The task: find the strain along [001] under uniaxial stress at which YZn (CsCl type) has a c-axis product of resistivity and mean free path of 10.3 ×10⁻¹⁶ Ω m², within 0.2 ×10⁻¹⁶ Ω m². We calculate with PBEsol in the unnamed plane-wave code. Here the calculation accepts only a few settings, namely -3, -1.5, +1.5 and +3 %.

At +1.5 %, our first run yields 9.8 ×10⁻¹⁶ Ω m².

We fall short of the target, but one point does not tell us which way to move. A second run at −1.5 % gives 10.4 ×10⁻¹⁶ Ω m².

We are now within the tolerance, so no further run is needed. The search takes two runs in total.